We want the lattice parameter c of Pd3Se2 (R32) to come to 7.63 Å, give or take 0.01 Å, and we look for the pressure that does this. Each run is an HSE06 calculation in the unnamed plane-wave code. Only 0, 2.5, 5, 7.5 and 10 GPa can be chosen as settings for a run.

We start at 0 GPa and obtain 7.84 Å.

The value so far is too high. Since pressure usually shortens the lattice parameters, the next run uses 5 GPa, which gives 7.69 Å.

Fitting a straight line through the last two results gives about 7.0 GPa. The next run is at 7.5 GPa, as close as we can get, and it gives 7.63 Å.

That is within the tolerance, and the search ends here.

The following table summarises the runs discussed so far, from first to last.

\begin{tabular}{lr}
\hline
pressure (GPa) & c (Å) \\
\hline
0 & 7.84 \\
5 & 7.69 \\
7.5 & 7.63 \\
\hline
\end{tabular}